The question was which strain along [001] under uniaxial stress gave Si3Sn3N8 (Pm) a transverse strain of 0.369 %, within 0.060 %. It was answered with calculations using PBEsol in VASP 6.6.1. The set of settings at which runs could be made was restricted to -1.6, -0.8, +0.8 and +1.6 %.

A first calculation was made at +0.8 %. The result was -0.263 %.

The current value was too low, and a crystal that is stretched in one direction usually shrinks across it. Accordingly, -0.8 % was chosen as the next setting. Its run gave 0.269 %.

Since the last step had not gone far enough, the next run went on to -1.6 %. It gave 0.544 %.

The search ended without a setting that met the tolerance. The target of 0.369 % lay between the results for the neighbouring settings -1.6 % and -0.8 %, but neither was close enough. The closer of the two was -0.8 %, with 0.269 %. A straight line between the two results reached the target at about -1.09 %.

The complete set of runs, in the order they were submitted, is given in the table that follows.

```
strain (%)  transverse strain (%)
0.8                        -0.263
-0.8                        0.269
-1.6                        0.544
```